Finding the strain along [100] under uniaxial stress at which Ba2HfTiO6 (P4/mmm) reaches a target volume per atom

Goal: find the strain along [100] under uniaxial stress that gives Ba2HfTiO6 (P4/mmm) a volume per atom of 13.32 Å³, to within 0.01 Å³. Method: PBEsol in ABINIT. The available settings are -3.6, -2.4, -1.2 and 0 %. No other values can be run.

Starting at 0 % gives 13.40 Å³.

We try −1.2 % next, because the value is too high and stretching a crystal usually gives it more volume. The run gives 13.32 Å³.

This is within the tolerance. The search ends after two runs.